Which of 10 crystals of space group P6_3/mmc that contain oxygen has a band gap of 1.7 eV, within 0.1 eV? We answer this by calculating one candidate at a time with LDA in the unnamed plane-wave code. Earlier calculations already give the mean nearest-neighbour distance for every candidate. These values are collected in the following table.

```json
[
  {"candidate": "LiAlO2", "mean nearest-neighbour distance (Å)": 1.78},
  {"candidate": "SiO2", "mean nearest-neighbour distance (Å)": 1.60},
  {"candidate": "ScGaO3", "mean nearest-neighbour distance (Å)": 1.95},
  {"candidate": "LiNbO2", "mean nearest-neighbour distance (Å)": 2.08},
  {"candidate": "ScAlO3", "mean nearest-neighbour distance (Å)": 1.89},
  {"candidate": "GaCuO2", "mean nearest-neighbour distance (Å)": 1.86},
  {"candidate": "LiGaO2", "mean nearest-neighbour distance (Å)": 1.80},
  {"candidate": "LiScO2", "mean nearest-neighbour distance (Å)": 1.83},
  {"candidate": "AlInO3", "mean nearest-neighbour distance (Å)": 1.92},
  {"candidate": "LiInO2", "mean nearest-neighbour distance (Å)": 1.85}
]
```

Previous results for crystals of space group P6_3/mmc that contain oxygen suggest a rule we can use here: a larger mean nearest-neighbour distance mostly comes with a smaller band gap. We pick candidates accordingly.

We start with SiO2 and obtain a band gap of 5.3 eV.

That is too high, so a crystal with a larger mean nearest-neighbour distance is next: ScGaO3, with a mean nearest-neighbour distance of 1.95 Å. It gives 3.0 eV.

The result is above the target. We therefore choose a candidate with a larger mean nearest-neighbour distance, namely LiNbO2 (2.08 Å), and obtain 1.7 eV.

This value matches the target of 1.7 eV, so the crystal is the one sought, and we stop here.